**Determination of the share of Zn replaced by Mg that yields a target density in Zn3CdSe2S2 (Cmm2)**

The aim is to identify the share of Zn replaced by Mg for which Zn3CdSe2S2 (Cmm2) exhibits a density of 5.03 g/cm³ within 0.08 g/cm³. The calculations employ PBEsol as implemented in VASP. The available runs are restricted to settings of 0, 33.3, 66.7 and 100 %.

We begin at 33.3 %, which gives 4.43 g/cm³. The result falls short of the target. As the direction of the dependence is not yet known, a further run at 100 % is performed, yielding 3.41 g/cm³. The result departed further from the target, so 0 %, on the other side, is tried next. It returns 4.98 g/cm³. The value thus meets the target of 5.03 g/cm³ within the stated tolerance, and the search ends here after three runs.

The following table summarises all runs in the order in which they were performed.

| share replaced (%) | density (g/cm³) |
|---|---|
| 33.3 | 4.43 |
| 100 | 3.41 |
| 0 | 4.98 |